## Searching crystals that contain titanium for a target formation energy

Which of 15 crystals that contain titanium has a formation energy of -1.9046 eV/atom, within 0.1000 eV/atom? Candidates are calculated one at a time with PBEsol in VASP. For guidance, the table gives the known mean atomic mass of every candidate.

```
candidate   structure  mean atomic mass (u)
Hf2Ti5N7         C2/m                 49.60
TiGeTe4O12        P-1                 45.72
Ti3Ta2Si     P6_3/mmc                 88.93
HfTiCuRu         P4mm                 97.74
Ti2GaCuO6          R3                 32.50
KLaZrTiO6         I-4                 41.31
Ti3Cu4         I4/mmm                 56.83
TiTa         I4_1/amd                114.41
Ti2MnMo          P2/m                 61.66
HfTiPb2O6       Fm-3m                 73.68
Ti2Bi2O7        Fd-3m                 56.88
Ti4PC           I-4m2                 39.08
Ti3FeS6           R-3                 39.18
Ti3Cr2MoN6        P-6                 35.63
Ti2AgPd          Pmm2                 77.51
```

Guiding the choice: in earlier results for crystals that contain titanium, those with a higher mean atomic mass mostly had a higher formation energy. Ti3Ta2Si is calculated first and gives -0.1878 eV/atom. Too high. Next is Hf2Ti5N7, which has a lower mean atomic mass (49.60 u), giving -1.9360 eV/atom. This is the crystal we were looking for, so the search stops here.